The question is which of 10 crystals of space group C222 has a band gap of 1.38 eV, to within 0.08 eV. The band gap is calculated for one candidate at a time with the unnamed code at the HSE06 level.

Earlier calculations give the formation energy of each candidate, as listed in the table below.

| candidate | formation energy (eV/atom) |
|---|---|
| Al5InSb6 | -0.275 |
| V2Zn5Al | -0.111 |
| NbV2Si6 | -0.539 |
| Ti2NbGe6 | -0.429 |
| Mg4Cd5HgTe10 | -0.742 |
| Al5InP6 | -0.663 |
| Ti2TaGe6 | -0.392 |
| Ti2VGe6 | -0.344 |
| Mg2CdHg2Te5 | -0.642 |
| Al5InAs6 | -0.578 |

Earlier results for crystals of space group C222 show that those with a higher formation energy mostly have a smaller band gap, and this guides the choice of candidate.

Starting with Al5InP6, one obtains a band gap of 2.30 eV.

The value lies above the target, and NbV2Si6, whose formation energy of -0.539 eV/atom is higher, is tried next. The result is 0.00 eV.

A straight line through the last two results puts the target at a formation energy of about -0.613 eV/atom. Of the remaining candidates, Mg2CdHg2Te5 comes nearest (-0.642 eV/atom), and it gives 1.38 eV.

This crystal therefore meets the requirement, and the search is complete.